We look for the strain along [100] under uniaxial stress that gives NbCrN2 (P4/mmm) a uniaxial stress of -3.878 GPa, within 0.700 GPa, using PET-OMat-S calculations in UPET. The available runs cover -3, -1.5, +1.5 and +3 % and nothing in between.

At +3 %, the first calculation yields 6.668 GPa. It is known that more stretching needs more tensile stress. With the current value too high, the search moves to +1.5 % and obtains 3.744 GPa. Treating the change between the last two runs as linear, we expect the target near -2.4 %. The run at -3 %, the nearest available, gives -7.030 GPa. The last two results, joined by a straight line, suggest about -1.7 %. At -1.5 %, the nearest setting on offer, the value is -3.738 GPa. With the target reached within the tolerance, no further runs are needed. In total the search took four runs.

For reference, the runs appear below in the sequence in which they were made.

```
strain (%)	uniaxial stress (GPa)
3	6.668
1.5	3.744
-3	-7.030
-1.5	-3.738
```